For Rb2S (antifluorite), we ask which pressure gives a lattice parameter a of 7.584 Å, with a tolerance of 0.020 Å, and answer it with CHGNet 0.3.0 runs in the chgnet package. Runs can be performed at 0, 1, 2 and 3 GPa, but not at any intermediate setting.

The first calculation, at 0 GPa, yields 7.818 Å.

Because pressure usually shortens the lattice parameters, a value that is too high points toward 1 GPa. That run gives 7.670 Å.

A linear estimate from the last two results points to about 1.6 GPa, so we run at 2 GPa and obtain 7.572 Å.

This is within the tolerance, so the search ends here after three runs.